The density of Al2GaIn3Sb6 (Cm) is to reach 5.278 g/cm³, within 0.006 g/cm³, by a suitable choice of strain along [100] under uniaxial stress. Calculations with PBEsol in VASP find it. Runs are possible only at -2.4, -1.2, 0, +1.2 and +2.4 %.

At +1.2 %, the first run gives 5.186 g/cm³. The value is too low. We know that stretching a crystal usually lowers its density, so 0 % is the setting to try, and it yields 5.220 g/cm³. Drawing a straight line through the last two points puts the target near -2.0 %. We run the nearest setting, -2.4 %, and get 5.282 g/cm³. This matches 5.278 g/cm³ within the tolerance, which ends the search.